Which of 16 crystals of 5 elements has a band gap of 1.32 eV, within 0.10 eV? The band gap is calculated for one candidate at a time with PBEsol in VASP.

The table below summarises the formation energy for each candidate, taken from earlier calculations.

| candidate | structure | formation energy (eV/atom) |
|---|---|---|
| CaH2Se3CCl | C2/m | -0.459 |
| Sr2MnGaO5F | Pmmm | -2.495 |
| Ni2PtIrSi3Ge | Pm | -0.614 |
| WMoSbAsP2 | Cm | -0.191 |
| CdPb3Te2SeS | P1 | -0.423 |
| Hf3Si2GeSn2O16 | Pmm2 | -2.613 |
| Cs2CdSeSO6 | R3m | -1.480 |
| La2B4BrClO8 | P1 | -2.770 |
| Mg2Zn2SiGeO8 | Cm | -2.097 |
| Li2SiSnCO7 | P2_1/m | -2.069 |
| ScAlGa4In2S12 | P1 | -0.784 |
| Ba4Ge2TeSe4S3 | Pm | -1.369 |
| NaLaTaFeO6 | F-43m | -2.544 |
| Ga4B2SbAsP4 | C222 | -0.057 |
| SrHfTaNbO8 | Cm | -3.073 |
| Cr3Ag2TeSeS5 | P3 | -0.474 |

The choice of candidates is guided by a trend seen in earlier results for crystals of 5 elements: where the formation energy is higher, the band gap is mostly smaller.

SrHfTaNbO8 is calculated first, and its band gap is 3.06 eV.

Since the value is too high, the next crystal should have a higher formation energy. The choice is Mg2Zn2SiGeO8, at -2.097 eV/atom, and it yields 2.10 eV.

A straight line through the last two results puts the target at a formation energy of about -1.304 eV/atom. Of the remaining candidates, Ba4Ge2TeSe4S3 comes nearest (-1.369 eV/atom), and it gives 1.31 eV.

The deviation is within the tolerance. The crystal sought has therefore been found after three runs.